# Density of Al3SbAs2 (Cm) as a function of biaxial strain in the (001) plane

Target: density of Al3SbAs2 (Cm) equal to 3.928 g/cm³ (tolerance 0.007 g/cm³). Varied: biaxial strain in the (001) plane. Method: LDA, SIESTA 5.4.2. The permitted settings are 0, +1, +2 and +3 %. No other values can be requested.

At +3 %, the first calculation yields 3.841 g/cm³.

+1 % is chosen next. The value so far is too low, and stretching a crystal usually lowers its density. The run with +1 % gives 3.927 g/cm³. This value meets the target within the tolerance, and the search is finished after two runs.